We require the biaxial strain in the (010) plane that brings the density of FeNiPdPt (Pmmm) to 13.53 g/cm³ (tolerance 0.02 g/cm³). Runs were made with SIESTA 5.4.2 at the LDA level. Calculations can only be run at the following settings: -1.5, -0.75, 0, +0.75 and +1.5 %.

The initial run was made at 0 % and gave 13.62 g/cm³. With the current result too high, the search moves to +1.5 %, because stretching a crystal usually lowers its density. The new value is 13.46 g/cm³. Drawing a straight line through the two most recent results puts the target near +0.84 %. At +0.75 %, the closest available setting, the result is 13.54 g/cm³. That lies within tolerance, and no further runs are needed.